Finding the share of Cl replaced by Br that gives Cs2InAgCl6 (Fm-3m) a chosen band gap

We want to find the share of Cl replaced by Br at which Cs2InAgCl6 (Fm-3m) has a band gap of 0.19 eV, give or take 0.04 eV. To get there we run PBE calculations in ABINIT. We took the structures as relaxed with PBEsol and did not relax them again. The list of possible settings is short: 0, 16.7, 50 and 83.3 %. Nothing outside that list can be run.

Starting at 16.7 %, we get 0.70 eV.
The result is too high, and we need a second point to know which way to move. At 83.3 % we get 0.18 eV.
That is within the tolerance of the target, so the search ends here.
An interpolation between the runs suggests that exactly 0.19 eV is reached at about 82.0 %.